## Crystals that contain cadmium: selection by bulk modulus

Which of 10 crystals that contain cadmium has a bulk modulus of 62.1 GPa, within 1.0 GPa? The bulk modulus is calculated with PET-MAD-S 1.6 in UPET, one candidate at a time.

From earlier calculations, the candidates have the following values of volume per atom.

| candidate | structure | volume per atom (Å³) |
|---|---|---|
| SrCaCd4Sb4 | P-3m1 | 29.8 |
| ZnCd5TeSe5 | Cm | 28.7 |
| CdGeB4 | Pmmm | 10.9 |
| Zn2CdHg2S5 | Imm2 | 23.1 |
| Mg3CdTe3Se | Pmm2 | 32.2 |
| Na2CdAu4S4 | Ibam | 22.6 |
| CdCuS2 | P3m1 | 21.0 |
| Sr2CdPt | R3m | 36.4 |
| MgCd7Se2S6 | P3m1 | 25.8 |
| CdSiBi2 | P3m1 | 34.6 |

Earlier results for crystals that contain cadmium show that those with a larger volume per atom mostly have a lower bulk modulus. This guides the choice of candidates.

First, CdGeB4 is calculated, giving 128.4 GPa. As the value is above the target, ZnCd5TeSe5 is tried next, having a larger volume per atom (28.7 Å³). It yields 47.1 GPa. Drawing a straight line through the two latest results gives a volume per atom of about 25.4 Å³. MgCd7Se2S6, with 25.8 Å³, is closest among those left and yields 57.2 GPa. A linear estimate places the target at a volume per atom of about 24.4 Å³. Among the remaining candidates, Zn2CdHg2S5 is nearest with 23.1 Å³, and its result is 62.1 GPa. This lies within the tolerance of the target, and the crystal is the one looked for. The search ends after four runs.